**Shear strain between [010] and [100] as a handle on the mean nearest-neighbour distance of MgSiO3 (Cmcm)**

The question here is which shear strain between [010] and [100] brings the mean nearest-neighbour distance of MgSiO3 (Cmcm) to 1.835 Å, with a tolerance of 0.001 Å. The runs were done with r2SCAN+D3(BJ)-ATM in the unnamed code. Only the settings 0, +1.12, +2.25 and +3.38 % are available for runs.

Starting at 0 %, we get 1.840 Å. An extreme setting was used first, and the result was too high. The remaining candidates all lie on one side of it. Next is +1.12 %, with a result of 1.838 Å. The last step went the right way but not far enough, so we go further, to +3.38 %. It gives 1.831 Å. A straight line through the two latest results hits the target at about +2.1 %. The closest setting is +2.25 %, with a result of 1.835 Å. This is within the tolerance, so the search ends here.